The task is to find which of 13 films with (010) faces has an ionisation energy of 5.202 eV, within 0.090 eV. We calculate the ionisation energy one candidate at a time with LDA in VASP. The structures are relaxed with r2SCAN first and then used as they are. The table below lists the band gap of each candidate from earlier calculations.

\begin{tabular}{lrrr}
\hline
candidate & crystal structure & film & band gap (eV) \\
\hline
ZnCd2Te2Se(010) & Imm2 & 6.6 Å & 1.0 \\
Si2Ge(010) & Imm2 & 11.7 Å, H-capped & 0.9 \\
Ag2S3(010) & Fdd2 & 12.3 Å & 1.3 \\
Cd3SeS2(010) & Imm2 & 12.6 Å & 1.1 \\
Na3In2CoO6(010) & C2/m & 4.7 Å & 0.3 \\
HgP4(010) & P2\_1/c & 13.0 Å & 0.4 \\
Na2HfZnO4(010) & C2/m & 7.8 Å & 1.5 \\
Y2Si2O7(010) & P2\_1/c & 10.8 Å & 4.0 \\
In3AsP2(010) & Imm2 & 12.6 Å & 0.7 \\
MgV2O6(010) & C2/m & 6.9 Å & 2.6 \\
TlAgSe(010) & Pnma & 11.5 Å & 0.9 \\
KCSN(010) & Pbcm & 13.1 Å & 4.0 \\
RbK2Cl3(010) & Immm & 12.7 Å & 4.7 \\
\hline
\end{tabular}

Earlier results show a trend within films with (010) faces. A larger band gap mostly comes with a higher ionisation energy, which points to the next candidate.

1. The first candidate is Y2Si2O7(010), with an ionisation energy of 6.708 eV.
2. Too high. The next choice is Ag2S3(010), with a smaller band gap of 1.3 eV, and it returns 5.528 eV.
3. The straight line through the two latest results hits the target near a band gap of 0.6 eV. In3AsP2(010), at 0.7 eV, is the nearest remaining choice and returns 5.215 eV.

That value meets the target, which identifies this crystal and ends the search.